# Search over biaxial strain in the (001) plane for the target minimum direct gap of PbS (rock salt)

At which biaxial strain in the (001) plane does the minimum direct gap of PbS (rock salt) reach 0.50 eV, within 0.01 eV? We answer this with PBE calculations in Quantum ESPRESSO 7.5. The search is limited to the settings -1.5, -0.75, 0, +0.75 and +1.5 %.

We start at -1.5 % and obtain 0.40 eV.

An extreme setting gives the first value, and that value is too low. The search therefore continues on the one remaining side with -0.75 %, which returns 0.45 eV.

A straight line through the two latest results meets the target near 0.00 %, so the next run uses 0 % and returns 0.50 eV.

The target of 0.50 eV is met within the tolerance, so no further run is needed.